# Setting the band gap of Zr3HfO8 (I-42m) by share of Zr replaced by Ti

Target: a band gap of 5.539 eV, within 0.070 eV, for Zr3HfO8 (I-42m). Setting varied: share of Zr replaced by Ti. Method: GLLB-SC in GPAW. The geometries used here were relaxed with r2SCAN in an earlier step. The accessible settings are limited to 0, 33.3, 66.7 and 100 %.

Starting at 0 %, the value is 7.297 eV.
An extreme setting was tried first and returned a value above the target. The search continues on the one side left, with 66.7 %, which gives 5.535 eV.
The value falls within the tolerance, and no further runs are needed.